I want to find which of 10 crystals that contain oxygen has a bulk modulus of 49 GPa, within 6 GPa. I calculate the bulk modulus one candidate at a time with MACE-MPA-0 in MACE. The formation energy of each candidate is known from earlier calculations:

| candidate | structure | formation energy (eV/atom) |
|---|---|---|
| Ca8Bi3PO2 | Amm2 | -1.5772 |
| HfGeO4 | P4/nbm | -2.7337 |
| LaYAu2O4 | P-6m2 | -2.3303 |
| Ba2Cu3O5 | Cmmm | -1.5315 |
| TiNb3O8 | Cmmm | -2.7472 |
| YNbO4 | Pmc2_1 | -3.1076 |
| Ba2TaSnO6 | Fm-3m | -2.6939 |
| KLaTiRuO6 | P4/mmm | -2.5162 |
| MgSi2O4 | Imma | -2.3730 |
| ZrHfTiGeO8 | I-4 | -3.0609 |

In earlier results for crystals that contain oxygen, the formation energy and the bulk modulus mostly move in opposite directions, with a higher formation energy usually meaning a lower bulk modulus. This guides my choice.

The first candidate is ZrHfTiGeO8, and its bulk modulus comes out as 198 GPa.

Too high, so I move to a higher formation energy and pick Ca8Bi3PO2 (-1.5772 eV/atom). The result is 45 GPa.

This crystal meets the target within the tolerance, and I stopped after two runs.